# Search over share of Ni replaced by Co for the volume per atom of Ni3AuSn4 (P2/m)

This search looks for the share of Ni replaced by Co at which the volume per atom of Ni3AuSn4 (P2/m) comes to 17.836 Å³, to within 0.020 Å³. PBEsol calculations, run in VASP 6.6.1. The grid of settings is fixed at 0, 33.3, 66.7 and 100 %, so every run has to use one of these.

Run 1: 100 %, result 17.731 Å³.

Run one sat at the edge of the available settings and came out too low. With one side left to search, 66.7 % is next. Result: 17.825 Å³. This result is close enough to 17.836 Å³, and the search ends.